Using VASP with PBE, we search for the strain along [110] under uniaxial stress at which the mean nearest-neighbour distance of MgZnO2 (P4/mmm) equals 2.115 Å, allowing 0.002 Å. Runs can be performed at -2.4, -1.6, -0.8 and 0 %, but not at any intermediate setting.

Starting at 0 %, we obtain 2.145 Å. The value we have is too high, and stretching a crystal usually moves its atoms apart. This places the next run at -1.6 %, which returns 2.115 Å. This is within the tolerance, so the search ends here after two runs.